### Which of the crystals of space group P4/mmm has the desired formation energy?

Our goal is a formation energy of −1.029 eV/atom, within 0.100 eV/atom, and the candidates are 12 crystals of space group P4/mmm. Each is calculated separately with PBEsol using VASP 6.6.1. The mean nearest-neighbour distance of every candidate is already known from earlier calculations, as the following table shows.

```
candidate   mean nearest-neighbour distance (Å)
CsTlSn2Cl6                                 2.95
BaEuZr2O6                                  2.25
La2ZrNiO6                                  2.10
NiPt2W                                     2.70
CdHgTeSe                                   2.92
CaHf2W2S6                                  2.50
ReW3O12                                    1.89
KRuSn2O6                                   2.16
Nb3W                                       2.79
BaTa2PbO6                                  2.20
SrZrSeO2                                   2.38
HfNbRu2Mo4                                 2.72
```

In earlier results for crystals of space group P4/mmm, a larger mean nearest-neighbour distance has mostly been accompanied by a higher formation energy. We use this trend to decide which of the candidates to examine. Our first calculation is for Nb3W, and it returns a formation energy of −0.025 eV/atom. That result is too high, so a crystal with a smaller mean nearest-neighbour distance comes next: CaHf2W2S6, whose mean nearest-neighbour distance is 2.50 Å. It gives −0.984 eV/atom. With that, the search is over, since this crystal matches the target within the tolerance after two runs.